To find a lattice parameter a of 4.6287 Å, within 0.0400 Å, among 13 crystals of space group Pm-3m that contain nitrogen, we calculate the lattice parameter a of single candidates in turn, with SCAN in VASP. For every candidate the mean atomic mass is known beforehand, and we list it below.

```
candidate	mean atomic mass (u)
ZnCd3N	83
Nb4CN3	53
Mg3ZnN	30
Cr3GaN	48
La3InN	109
Ta4CN3	97
In4CN3	64
ScIn3N4	56
Hf4CN3	96
Zr4CN3	52
TiV3N4	32
ZnNi3N	51
V4CN3	32
```

Among crystals of space group Pm-3m that contain nitrogen, a higher mean atomic mass has mostly gone together with a larger lattice parameter a in earlier results, and this guides our choice. We begin with TiV3N4, for which the calculation gives 4.1270 Å. We fall short of the target, so the next candidate is In4CN3, with a higher mean atomic mass of 64 u. Its result is 4.6858 Å. A linear estimate from the last two results points to a mean atomic mass of about 61 u. Of those left, ScIn3N4 is nearest at 56 u. It gives 4.6188 Å. That is close enough to the target of 4.6287 Å, so this crystal is our answer.